At which strain along [001] under uniaxial stress does the volume per atom of ZrHf2NbO8 (Pmm2) reach 10.735 Å³, within 0.010 Å³? Answered by PBEsol calculations in VASP. Choice of setting is restricted to -1.2, 0, +1.2 and +2.4 %.

The first setting, -1.2 %, gives 10.641 Å³.

The result so far is too low, and stretching a crystal usually gives it more volume. 0 % is therefore next and gives 10.738 Å³. This lies within tolerance. No further runs are needed.